Sought is a crystal among 12 crystals of three elements whose effective hole mass lies within 0.100 mₑ of 2.484 mₑ. Calculations use MS2 in GPAW 26.7.0, one candidate after another. All structures come from an earlier relaxation with r2SCAN, a different method. For each candidate, earlier calculations provide the band gap:

<table>
<tr><th>candidate</th><th>band gap (eV)</th></tr>
<tr><td>CsAu3Te2 (P-3m1)</td><td>2.11</td></tr>
<tr><td>ScAlO3 (cubic perovskite)</td><td>1.81</td></tr>
<tr><td>Ag3SBr (R32)</td><td>0.54</td></tr>
<tr><td>MnHO2 (P2_1/c)</td><td>1.48</td></tr>
<tr><td>RbClO3 (R3m)</td><td>5.76</td></tr>
<tr><td>SnSiO4 (P321)</td><td>2.71</td></tr>
<tr><td>SiCO4 (P321)</td><td>6.46</td></tr>
<tr><td>AlPO4 (I-4)</td><td>6.28</td></tr>
<tr><td>CdSnTe2 (R3m)</td><td>0.66</td></tr>
<tr><td>Al2TeSe4 (I4/m)</td><td>1.76</td></tr>
<tr><td>TiSiC2 (P3m1)</td><td>1.23</td></tr>
<tr><td>VBO4 (I-4)</td><td>3.22</td></tr>
</table>

To choose the next candidate, use the trend seen earlier for crystals of three elements: those with a larger band gap mostly have a larger effective hole mass.

For CsAu3Te2, the first candidate, the calculation gives 0.876 mₑ. Below the target: a larger band gap is needed, and RbClO3, at 5.76 eV, gives 3.685 mₑ. Above the target: a smaller band gap is needed, and VBO4, at 3.22 eV, gives 2.520 mₑ. Here the crystal meets the target of 2.484 mₑ, and no further candidates need checking.